**Finding the right biaxial strain in the (100) plane for a chosen volume per atom in BaSrRu2O6 (Amm2)**

Calculations with MACE-MPA-0, run in MACE, are used here to find the biaxial strain in the (100) plane that brings the volume per atom of BaSrRu2O6 (Amm2) to 13.304 Å³ within 0.020 Å³. Runs are possible at -1.5, -0.75, 0, +0.75 and +1.5 %, and at no other settings.

The first run, at +1.5 %, gives 13.439 Å³. The result so far is too high, and physics points the way: stretching a crystal usually gives it more volume. Moving accordingly to 0 % gives 13.191 Å³. A straight line through the last two runs reaches the target at about +0.68 %. The nearest available setting is +0.75 %, which gives 13.313 Å³. This lands close enough to the target of 13.304 Å³, and the search stops there.

The table that follows gathers every run in this search, from first to last.

| strain (%) | volume per atom (Å³) |
|---|---|
| 1.5 | 13.439 |
| 0 | 13.191 |
| 0.75 | 13.313 |